Searching among crystals of space group Cmmm for a target maximum zone-centre phonon frequency without LO shift

We search among 11 crystals of space group Cmmm for a crystal with a maximum zone-centre phonon frequency without LO shift of 873.92 cm⁻¹, within 30.00 cm⁻¹. We calculate the maximum zone-centre phonon frequency without LO shift for one candidate at a time with PBEsol in VASP. For each candidate, the volume per atom is known from earlier calculations, as the following table shows.

```
candidate  volume per atom (Å³)
WSiO4                       9.4
TaCo2Mo                    13.0
YSc2InN4                   12.4
HfSiGe2O8                   9.7
RhIrO4                     10.4
GaIn3                      23.7
TiSnO4                     11.3
ZrSi                       17.5
NbMnO4                     11.1
TiTeO4                     12.2
Mg6Te5Se                   24.9
```

The choice of candidates follows a trend seen in earlier results for crystals of space group Cmmm. In these, a larger volume per atom usually comes with a lower maximum zone-centre phonon frequency without LO shift. We start with GaIn3 and obtain a maximum zone-centre phonon frequency without LO shift of 126.66 cm⁻¹. The value falls short of the target. We therefore choose WSiO4, whose volume per atom is smaller at 9.4 Å³, and obtain 887.35 cm⁻¹. The crystal thus meets the target of 873.92 cm⁻¹, and no further candidate is needed.